Which of these 11 crystals of space group R3 reaches a refractive index of 2.296? A miss of up to 0.020 is allowed. We compute the refractive index of one candidate after another, using PBEsol in the unnamed code. From earlier calculations we have the band gap of all candidates. The table lists them.

| candidate | band gap (eV) |
|---|---|
| ScIn3O6 | 2.14 |
| MgTiZnSnO6 | 2.78 |
| ScGa5N6 | 2.19 |
| KLiNb2O6 | 2.73 |
| La2MgHfO6 | 4.35 |
| LiTa2AgO6 | 2.27 |
| SrCaTi2O6 | 3.65 |
| MgHfAl2O6 | 5.13 |
| Hf3Si3N8 | 2.70 |
| Zn6Se5S | 1.39 |
| LiTaNbAgO6 | 2.12 |

Earlier work on crystals of space group R3 helps here. In those crystals, the refractive index mostly falls as the band gap rises. So we pick candidates accordingly.

1. ScGa5N6 comes first. Its refractive index is 2.477.
2. This is above the target. Next comes MgTiZnSnO6, whose band gap is larger: 2.78 eV. It gives 2.211.
3. A straight line through the last two results puts the target at a band gap of about 2.59 eV. Of the candidates left, Hf3Si3N8 comes nearest, at 2.70 eV, and it gave 2.591.
4. Too high. The next candidate should have a larger band gap. We take KLiNb2O6 (2.73 eV), which gives 2.289.

This is the crystal we were looking for.